The question is which of 8 crystals of space group P6_3/mmc that contain fluorine has a minimum direct gap of 3.549 eV, within 0.100 eV. The minimum direct gap is calculated for one candidate at a time with PBEsol in Quantum ESPRESSO 7.5. Each candidate's mean atomic mass, known beforehand, appears in the table below.

\begin{tabular}{lr}
\hline
candidate & mean atomic mass (u) \\
\hline
LiAgF2 & 38.20 \\
SrBrF & 62.17 \\
SrClF & 47.36 \\
MgF2 & 20.77 \\
LaSeF & 78.96 \\
CsF & 75.95 \\
NaF & 20.99 \\
SrIF & 77.84 \\
\hline
\end{tabular}

For crystals of space group P6_3/mmc that contain fluorine, earlier results point to a link: a higher mean atomic mass usually comes with a smaller minimum direct gap. The search uses this as a guide. For SrClF, the first candidate, the minimum direct gap comes out as 5.439 eV. Since the result is above the target, the next candidate has a higher mean atomic mass. The choice is CsF (75.95 u), which gives 4.733 eV. Too high. Next comes LaSeF, whose mean atomic mass is higher, at 78.96 u, and its result is 1.569 eV. The value lies below the target, so the search turns to a lower mean atomic mass and takes SrIF, at 77.84 u. This gives 3.589 eV. With this result, the crystal sought has been found.